# ZrC (rock salt): finding the thickness of a film with (001) faces that gives the wanted mean nearest-neighbour distance

Here we look for a thickness of a film with (001) faces that brings the mean nearest-neighbour distance of ZrC (rock salt) to 2.313 Å. The tolerance is 0.003 Å. The runs use PET-MAD-S 1.6 in UPET. Keep the available settings in mind. They are 4.7, 9.3, 14 and 18.7 Å, and nothing in between.

At 18.7 Å, the first run gives 2.322 Å. The first run sat at one end of the settings, and the value was too high. There is nowhere to go but the other way. So the next run uses 14 Å, which gives 2.314 Å. The search ends here, after two runs, since this result meets the target within the tolerance.